We are looking among 8 crystals of space group Pna2_1 for one with a minimum direct gap of 2.564 eV, give or take 0.090 eV. Each candidate is calculated separately with vdW-DF-cx in SIESTA 5.4.2.

Earlier calculations give the volume per atom of each candidate. The table below lists them.

\begin{tabular}{lr}
\hline
candidate & volume per atom (Å³) \\
\hline
ZnSiN2 & 10.4 \\
MgSiAs2 & 24.1 \\
MgSiN2 & 10.9 \\
MgSiP2 & 21.3 \\
MgGeP2 & 22.8 \\
ZnGeN2 & 11.6 \\
MgGeN2 & 12.2 \\
MgGeAs2 & 25.7 \\
\hline
\end{tabular}

The choice follows a trend seen for crystals of space group Pna2_1. Earlier results show that a larger volume per atom mostly comes with a smaller minimum direct gap.

We start with MgSiN2: 4.472 eV. Since that is too high, we choose MgSiP2, with a larger volume per atom of 21.3 Å³, and obtain 1.875 eV. The result falls short, so we pick MgGeN2, whose volume per atom is smaller at 12.2 Å³. We get 2.554 eV. That is close enough to 2.564 eV. This crystal is the answer, and the search took three runs.